Crystals that contain nitrogen screened by band gap

With LDA in ABINIT, 12 crystals that contain nitrogen are calculated one at a time until a band gap within 0.07 eV of 0.30 eV is found. The crystal structures had been relaxed beforehand with rev-vdW-DF2.

For each candidate the mean atomic mass is known in advance. The table gives these values.

```
candidate,mean atomic mass (u)
BN (NiAs type),12.41
BN (Fmm2),12.41
B2AsN (P-6m2),27.64
GaBPN (P3m1),31.38
Ga3B2SbN6 (P3m1),36.38
BN (rock salt),12.41
AlGa3B2N6 (P3m1),28.48
InBN2 (P-6m2),38.41
GaB3P2N2 (P3m1),24.01
GaB3As2N2 (P3m1),35.00
GaB3PN3 (Pmm2),21.89
ScB2N3 (P6_3/mcm),18.10
```

Among crystals that contain nitrogen, earlier calculations indicate that a higher mean atomic mass usually goes with a smaller band gap, and the search is guided accordingly. The calculation of GaB3P2N2, as first candidate, yields 0.75 eV. The result exceeds the target. The next candidate therefore has a higher mean atomic mass: AlGa3B2N6 (28.48 u), which gives 0.00 eV. A straight line through the last two results puts the target at a mean atomic mass of about 26.69 u. Of the remaining candidates, B2AsN (27.64 u) comes nearest, and it gives 0.39 eV. Search concluded without a match. On the results so far and the selection rule, the sought crystal should have a mean atomic mass between 27.64 u and 28.48 u, yet none of the remaining candidates falls within that interval. The closest value obtained was that of B2AsN, at 0.39 eV.